The volume per atom of FePI (Pmn2_1) is to be brought to 18.004 Å³, with a tolerance of 0.020 Å³, by varying the strain along [010] under uniaxial stress. All values are obtained from r2SCAN calculations in VASP 6.6.1. The settings at which a calculation may be performed are restricted to -2, -1, 0, +1 and +2 %.

First, the calculation is carried out at +2 %. The result is 18.444 Å³. It is known that stretching a crystal usually gives it more volume. With the current value too high, the setting is therefore moved to +1 %, and 18.334 Å³ is obtained. From a linear estimate based on the last two results, the target should be reached near -2.0 %. The run is therefore made at -2 %, the closest setting available, and 18.008 Å³ is obtained. This is within the tolerance, and the search is ended.